### Formation energy search among crystals of space group Fd-3m that contain oxygen

The formation energy of 12 crystals of space group Fd-3m that contain oxygen is calculated one by one with r2SCAN (GPAW) until one reaches -3.33 eV/atom within 0.10 eV/atom.

Listed below: candidates and mean atomic mass (known beforehand).

| candidate | mean atomic mass (u) |
|---|---|
| Os2Bi2O7 | 83 |
| MoO2 | 43 |
| Sc2Zr2O7 | 35 |
| Sc2Ti2O7 | 27 |
| Pb2As2O7 | 61 |
| Os2Sb2O7 | 67 |
| Sc2Sn2O7 | 40 |
| Y2Si2O7 | 31 |
| Pb2Sb2O7 | 70 |
| Sc2Si2O7 | 23 |
| La2Ti2O7 | 44 |
| Y2Ti2O7 | 35 |

For crystals of space group Fd-3m that contain oxygen, earlier results give a trend: where the mean atomic mass is higher, the formation energy is mostly higher. The choice of candidates follows this.

First candidate: Pb2Sb2O7. Formation energy: -1.44 eV/atom. Above target, so lower mean atomic mass next: Sc2Sn2O7, mean atomic mass 40 u, gives -2.67 eV/atom. From the last two results, linearly, target at mean atomic mass ≈ 24 u. Sc2Si2O7 comes closest with 23 u and gives -3.34 eV/atom. Sc2Si2O7: -3.34 eV/atom. Meets -3.33 eV/atom. Done after three runs.